At which biaxial strain in the (0001) plane does Zn2SiSnO6 (R3) attain a density of 6.058 g/cm³, within 0.010 g/cm³? Rigid-ion Morse calculations in LAMMPS address this. Runs are available at 0, +0.8, +1.6 and +2.4 % and at no intermediate values.

Starting from 0 %, the result is 6.126 g/cm³. Physical reasoning sets the next step: stretching a crystal usually lowers its density. As the value is too high, the search continues at +0.8 % and obtains 6.053 g/cm³. This lies within the tolerance of the target, so the search ends after two runs. Between the runs, interpolation puts exactly 6.058 g/cm³ at approximately +0.745 %.